Goal: find the share of Ge replaced by Si at which the lattice parameter a of Li9Ge4 (P6_3/mmc) reaches 4.4668 Å, within 0.0020 Å. Calculations with PW91 in SIESTA answer this. Calculations are available at 0, 37.5, 62.5, 87.5 and 100 % and at no other settings.

First run at 37.5 % gives 4.4501 Å.

The value is below the target. A single run says nothing about direction, so 62.5 % is tried as well and gives 4.4377 Å.

The last two runs give a linear estimate of about 4 %. Nearest available: 0 %, with 4.4677 Å.

This is within the tolerance, so the search ends.